## Selection of a crystal by elastic constant C44 from crystals of space group F-43m that contain oxygen

Among 8 crystals of space group F-43m that contain oxygen, the search looks for an elastic constant C44 of 57 GPa, allowing 2 GPa. Each candidate is calculated separately with AM05 in SIESTA. Known values of the mean nearest-neighbour distance, from previous calculations, for all candidates:

\begin{tabular}{lr}
\hline
candidate & mean nearest-neighbour distance (Å) \\
\hline
SiGeO4 & 1.641 \\
CsLiMoO4 & 2.035 \\
SnSiO4 & 1.677 \\
RbIO4 & 2.117 \\
TiSiO4 & 1.662 \\
SiCO4 & 1.412 \\
CsLiCrO4 & 1.927 \\
CsLiWO4 & 2.042 \\
\hline
\end{tabular}

For crystals of space group F-43m that contain oxygen, earlier results link a larger mean nearest-neighbour distance to a lower elastic constant C44 in most cases. Candidates are chosen with this in mind.

Run 1: SnSiO4, with an elastic constant C44 of 26 GPa. Below target, so the next candidate is SiCO4, with a smaller mean nearest-neighbour distance of 1.412 Å. It gives 85 GPa. Too high. A crystal with a larger mean nearest-neighbour distance is chosen, TiSiO4 (1.662 Å), and gives 34 GPa. This is too low, so the next candidate has a smaller mean nearest-neighbour distance: SiGeO4, with 1.641 Å. It gives 57 GPa. This crystal is the one sought, and the search stops after four runs.